Which of 11 crystals that contain germanium has an effective hole mass of 0.502 mₑ, within 0.060 mₑ? The effective hole mass is calculated for one candidate at a time, with LDA in GPAW. The crystal structures had been relaxed with rev-vdW-DF2 before these calculations.

Listed below, for each candidate, is the minimum direct gap as obtained in earlier calculations.

\begin{tabular}{lr}
\hline
candidate & minimum direct gap (eV) \\
\hline
MgGeO2 (Cm) & 1.936 \\
GeSnS2 (Cmc2\_1) & 0.897 \\
ScGeSb3Te7 (P3m1) & 0.428 \\
GeSnF4 (P4/nmm) & 2.745 \\
Ge2TeS (R3m) & 0.590 \\
GeSnPI (Pmn2\_1) & 0.932 \\
Ge2Bi3SbTe8 (Pm) & 0.395 \\
Ge5Sn3Se5S3 (Pm) & 0.690 \\
Ge4TeSe3 (P4mm) & 0.536 \\
GePbPBr (Pmn2\_1) & 0.957 \\
Ge3PbSe2S2 (Imm2) & 0.305 \\
\hline
\end{tabular}

Among crystals that contain germanium, a larger minimum direct gap has mostly been found together with a larger effective hole mass in earlier results, and the selection was guided accordingly.

GeSnF4 is calculated first. An effective hole mass of 1.637 mₑ is obtained.

A crystal with a smaller minimum direct gap is required, as the last value is too high. GeSnPI, whose minimum direct gap is 0.932 eV, yields 0.704 mₑ.

The straight line through the two latest results indicates a minimum direct gap of about 0.539 eV. Among those left, Ge4TeSe3, at 0.536 eV, is nearest. It yields 0.102 mₑ.

A straight line through the last two results puts the target at a minimum direct gap of about 0.799 eV. Of the remaining candidates, GeSnS2 comes closest with 0.897 eV, and it gives 0.339 mₑ.

Outcome of the search: no match found. The interval from 0.897 eV to 0.932 eV in minimum direct gap was pointed to by the data and by the selection rule, and no untried candidate is located there. The closest value, 0.339 mₑ, belongs to GeSnS2.